We want the volume per atom of Al3Ni2Cu (Pm) to be 12.75 Å³, give or take 0.01 Å³. The setting we change is the biaxial strain in the (100) plane. Each run is a PBEsol calculation in VASP. Only a fixed set of settings can be run: -0.75, 0, +0.75 and +1.5 %.

The first try is at 0 %, and it gives 12.61 Å³. The last value was too low. Since stretching a crystal usually gives it more volume, the right move is toward +1.5 %. The result there is 12.75 Å³. This is close enough to the target of 12.75 Å³, and we stop after two runs.